Among 8 crystals of space group Im-3, we look for one with an elastic constant C44 of 54.2 GPa, within 2.0 GPa. Each candidate is calculated in turn with PBEsol in the unnamed code.

For each candidate, the mean nearest-neighbour distance is already known from previous calculations:

```
candidate  mean nearest-neighbour distance (Å)
CoSb3                                   2.5027
IrAs3                                   2.4430
PdSb3                                   2.6755
IrSb3                                   2.6211
FeSb3                                   2.5115
IrP3                                    2.2696
IrBi3                                   2.7117
RhSb3                                   2.6082
```

Among crystals of space group Im-3, a larger mean nearest-neighbour distance has mostly gone with a lower elastic constant C44 in earlier results, and the search uses this.

Starting with IrP3, we obtain an elastic constant C44 of 116.1 GPa. To lower the result, we choose FeSb3, whose mean nearest-neighbour distance of 2.5115 Å is larger. The calculation gives 36.0 GPa. The last two results, joined by a straight line, reach the target at a mean nearest-neighbour distance of about 2.4565 Å. Next comes IrAs3, the closest left at 2.4430 Å, which gives 84.7 GPa. A straight line through the last two results puts the target at a mean nearest-neighbour distance of about 2.4859 Å. Of the remaining candidates, CoSb3 comes nearest, with 2.5027 Å, and it gives 53.7 GPa. The search stops here, since this crystal meets the requirement. It took four runs.